Which share of Hf replaced by Zr gives Hf2S (P6_3/mmc) a lattice parameter c of 11.7143 Å within 0.0070 Å? Runs with PBEsol in VASP answer this. Runs are possible only at 0, 37.5, 50, 87.5 and 100 %.

At 87.5 % the value is 11.8032 Å. Too high, direction unknown from one run. Second run at 37.5 % gives 11.7164 Å. That matches 11.7143 Å within tolerance, and the search stops here, after two runs.